Share of Te replaced by Se needed for a chosen lattice parameter b in Te (P3_121)

Which share of Te replaced by Se brings the lattice parameter b of Te (P3_121) to 4.108 Å? We accept results within 0.008 Å. Each run is done with VASP 6.6.1 at the PBEsol level. Runs are only possible at 0, 16.7, 66.7, 83.3 and 100 %.

The search begins at 100 %, with a result of 4.032 Å. Run one sat at the edge of the available settings. The value it gave was too low. So the search can only move one way from here. Next up is 83.3 %, which gives 4.093 Å. The direction was right, but the step was too small. The next run is at 16.7 %, and it gives 4.259 Å.

The runs at 16.7 % and 83.3 % lie on either side of the target. A run at 66.7 %, between them, gives 4.112 Å. The result falls within the tolerance. The search is done, with four runs in total. If exactly 4.108 Å is needed, interpolation points to about 70.2 %.